Sheets that contain tin: looking for a suitable ionisation energy

To find a crystal with an ionisation energy of 5.651 eV (within 0.050 eV) among 14 sheets that contain tin, I ran HSE06@PBE calculations in GPAW 26.7.0, one candidate after another. Bear in mind that the structures were relaxed with a different method, rev-vdW-DF2, before these runs.

From earlier calculations, the band gap of each candidate is as follows:

| candidate | form | band gap (eV) |
|---|---|---|
| HfSnO3 | 2 layers | 3.45 |
| GeSnPCl | 2 layers | 1.42 |
| GeSnSe2 | 4 layers | 1.01 |
| SnO | 3 layers | 2.63 |
| GeSnTe2 | single layer | 1.06 |
| GeSnBi4Te8 | single layer | 1.04 |
| GeSn3O4 | single layer | 3.76 |
| SnSb2Te4 | parallel, Te over Sb | 0.64 |
| BaSn2PbF8 | single layer | 5.43 |
| GeSnSb4Te8 | single layer | 0.87 |
| Sn2BiSb3Te8 | 2 layers | 0.60 |
| GeSnPI | single layer | 1.52 |
| PtSnSe3S | 2 layers | 1.15 |
| CdSnP2S6 | 2 layers | 2.30 |

Earlier results for sheets that contain tin show that those with a larger band gap mostly have a higher ionisation energy, and I used that to guide the choice.

GeSnSe2 was calculated first and gave an ionisation energy of 4.900 eV. That is too low, so the next candidate had a larger band gap: SnO, at 2.63 eV. It gave 5.659 eV. So this is the crystal in question, and the search ended after two runs.